Among 11 crystals of space group P4/mmm, which one has a c-axis product of resistivity and mean free path of 4.7 ×10⁻¹⁶ Ω m² to within 1.0 ×10⁻¹⁶ Ω m²? We calculate the c-axis product of resistivity and mean free path with PBEsol in SIESTA 5.4.2, taking one candidate at a time. The table below lists the volume per atom of each candidate, as known from earlier calculations.

```
candidate  volume per atom (Å³)
CaPb                      28.99
AgPt                      15.78
AgAu                      16.95
PtRh                      14.28
NiRh                      12.05
KPb                       33.96
TiGa                      15.22
TiNi                      13.05
TaAl                      16.39
CuAu                      14.23
SnPb                      29.13
```

Among crystals of space group P4/mmm, a larger volume per atom mostly goes with a larger c-axis product of resistivity and mean free path, as earlier results show. This tells us which candidates to try first.

We begin with SnPb, whose c-axis product of resistivity and mean free path comes out at 8.8 ×10⁻¹⁶ Ω m². Since the value is too high, we choose CaPb, which has a smaller volume per atom of 28.99 Å³. The calculation yields 31.6 ×10⁻¹⁶ Ω m². Here the rule of thumb fails, since CaPb lies further from the target than before. Other factors besides the volume per atom play a part, and the search continues. Since the value is too high, we choose AgAu, which has a smaller volume per atom of 16.95 Å³. The calculation yields 9.9 ×10⁻¹⁶ Ω m². Drawing a straight line through the last two results, we expect the target near a volume per atom of 14.06 Å³. The closest remaining candidate is CuAu (14.23 Å³), which yields 8.6 ×10⁻¹⁶ Ω m². This is too high, so the next candidate should have a smaller volume per atom. We take TiNi, with a volume per atom of 13.05 Å³, and obtain 4.9 ×10⁻¹⁶ Ω m². This crystal therefore meets the target of 4.7 ×10⁻¹⁶ Ω m² within the tolerance, and the search ends after five runs.